At which pressure does the lattice parameter c of Mo5SiB2 (I4/mcm) reach 10.943 Å, within 0.010 Å? We answer this with PET-OMat-S calculations in UPET 0.3.1. Only the settings 0, 5, 10, 15 and 20 GPa are admissible for the calculations.

A first calculation at 0 GPa returns 11.119 Å. The value obtained so far is too high. It is known that pressure usually shortens the lattice parameters, so the search moves to 10 GPa and obtains 10.969 Å.

Right direction, insufficient step: we continue to 15 GPa and obtain 10.905 Å. Between the neighbouring settings 10 GPa and 15 GPa, the results enclose the target of 10.943 Å without either falling inside the tolerance. The best available value is 10.969 Å, obtained with 10 GPa. Interpolating linearly, the target would be reached at about 12.0 GPa.